Among 11 crystals of space group Cm that contain nitrogen, one is sought whose maximum zone-centre phonon frequency without LO shift equals 979.28 cm⁻¹ to within 20.00 cm⁻¹. Candidates are calculated in turn with PET-MAD-S 1.6, using UPET.

Earlier calculations provide the mean nearest-neighbour distance for every candidate. These values are given in the following table.

| candidate | mean nearest-neighbour distance (Å) |
|---|---|
| AlIn2BN4 | 1.79 |
| Y5GaN6 | 2.19 |
| HfNbN2 | 2.20 |
| HfTiCN | 2.18 |
| TaVCN | 2.13 |
| ScAl3B2N6 | 1.67 |
| ScGa2B3N6 | 1.67 |
| Sc2Al3BN6 | 1.82 |
| Zr5HfC3N3 | 2.29 |
| Zr4HfC2N3 | 2.29 |
| Ga2B2PN3 | 1.71 |

Within crystals of space group Cm that contain nitrogen, earlier calculations show that a lower maximum zone-centre phonon frequency without LO shift mostly accompanies a larger mean nearest-neighbour distance. Candidates are chosen with this in mind.

The first candidate is ScGa2B3N6, for which the maximum zone-centre phonon frequency without LO shift comes out as 1067.30 cm⁻¹. The value lies above the target. The search therefore turns to AlIn2BN4, whose mean nearest-neighbour distance of 1.79 Å is larger, and obtains 971.84 cm⁻¹. This value agrees with the target of 979.28 cm⁻¹ within the tolerance, so this crystal is the one sought.